# The density of LaScO3 (C2/m) as a function of pressure

For LaScO3 (C2/m), the task is to locate the pressure that gives a density of 5.550 g/cm³, with a tolerance of 0.030 g/cm³. The runs are done with PBE in VASP 6.6.1. Runs exist for 0, 3, 6, 9 and 12 GPa and for no other settings, so the question has to be answered on this grid.

We start at 12 GPa and obtain 5.857 g/cm³. As pressure raises the density, and the present value is too high, the search moves towards 9 GPa. With this setting we obtain 5.746 g/cm³.

A straight line through the last two runs reaches the target at about 3.7 GPa. The nearest setting available is 3 GPa, which gives 5.498 g/cm³. The runs at 3 GPa and 9 GPa fall on either side of the target, so we try 6 GPa between them. This yields 5.627 g/cm³. No setting meets the tolerance. The target of 5.550 g/cm³ falls between the results for the neighbouring settings 3 GPa and 6 GPa, and there is no setting between these two to try. Of the two, 3 GPa comes closer, giving 5.498 g/cm³. Interpolating linearly, we would expect the target near 4.2 GPa.

Each run mentioned above appears in the table that follows, in the sequence in which it was carried out.

| pressure (GPa) | density (g/cm³) |
|---|---|
| 12 | 5.857 |
| 9 | 5.746 |
| 3 | 5.498 |
| 6 | 5.627 |